The task is to find, among 11 crystals with the Heusler structure, a crystal with an elastic constant C44 of 66.50 GPa, give or take 5.00 GPa. Calculations with MACE-MPA-0, carried out in MACE, are made for one candidate after another. From earlier calculations, we know the mean nearest-neighbour distance of each candidate. The values are collected in the table below.

| candidate | mean nearest-neighbour distance (Å) |
|---|---|
| Cd2AgAu | 2.93 |
| LiAl2Co | 2.53 |
| CsNa2As | 3.34 |
| MnAg2Sn | 2.90 |
| TaAlFe2 | 2.56 |
| LiRu2W | 2.62 |
| NbAlFe2 | 2.57 |
| Ag2AuSn | 2.94 |
| Ni2AuSn | 2.68 |
| AlRu2W | 2.64 |
| VAlFe2 | 2.48 |

Since earlier results for crystals with the Heusler structure show that a larger mean nearest-neighbour distance mostly goes with a lower elastic constant C44, the mean nearest-neighbour distance of each candidate serves as a guide in choosing which one to try.

The first candidate is NbAlFe2, and its elastic constant C44 comes out as 144.43 GPa.

Being above the target, the result points toward a larger mean nearest-neighbour distance, so we calculate Ag2AuSn (2.94 Å) and find 26.97 GPa.

From the last two points, a straight line reaches the target at a mean nearest-neighbour distance of about 2.82 Å. We therefore calculate MnAg2Sn, whose mean nearest-neighbour distance of 2.90 Å is closest, and obtain 34.63 GPa.

Being below the target, the result points toward a smaller mean nearest-neighbour distance, so we calculate AlRu2W (2.64 Å) and find 135.46 GPa.

Because the last value is too high, the next candidate should have a larger mean nearest-neighbour distance. Ni2AuSn, at 2.68 Å, is chosen and yields 64.24 GPa.

Because this result meets the target of 66.50 GPa within the tolerance, this crystal is the one the search was after.